**Films with (111) faces that contain platinum: screening by work function**

This section searches 11 films with (111) faces that contain platinum for one whose work function is 5.01 eV, within 0.04 eV. Each candidate is calculated separately with r2SCAN in the unnamed code.

The table below lists the mean nearest-neighbour distance of each candidate as obtained in earlier calculations.

| candidate | crystal structure | film | mean nearest-neighbour distance (Å) |
|---|---|---|---|
| Ti2Co3Pt15(111) | – | 11 Å, Ti at the surface | 2.6840 |
| GdPt3(111) | Cu3Au type | 11.8 Å | 2.8717 |
| LaGdPt6(111) | – | 9 Å, La at the surface | 2.8453 |
| GdScPt6(111) | – | 9 Å, Sc at the surface | 2.8130 |
| Fe2Co3Pt15(111) | – | 11 Å, Fe at the surface | 2.6858 |
| CoPt3(111) | Cu3Au type | 8.8 Å | 2.6779 |
| GdZrPt6(111) | – | 9 Å, Zr at the surface | 2.7980 |
| Cu3Pt(111) | Cu3Au type | 8.6 Å | 2.5715 |
| TiPt3(111) | Cu3Au type | 6.8 Å | 2.7019 |
| InPt3(111) | Cu3Au type | 6.9 Å | 2.7896 |
| VPt3(111) | Cu3Au type | 11.3 Å | 2.6762 |

For films with (111) faces that contain platinum, a larger mean nearest-neighbour distance has in earlier results usually been accompanied by a smaller work function. The next candidate was selected accordingly.

For the first candidate, VPt3(111), the work function comes out as 5.14 eV.

Since the result is too high, Fe2Co3Pt15(111) is chosen next for its larger mean nearest-neighbour distance of 2.6858 Å. Its calculated value is 5.36 eV.

The result for Fe2Co3Pt15(111) moved away from the target, contrary to the rule of thumb, so the mean nearest-neighbour distance does not alone determine the outcome. The search continues. To lower the result, a candidate with a larger mean nearest-neighbour distance is selected: TiPt3(111) (2.7019 Å), giving 5.23 eV.

To lower the result, a candidate with a larger mean nearest-neighbour distance is selected: InPt3(111) (2.7896 Å), giving 5.02 eV.

This crystal is therefore the one sought.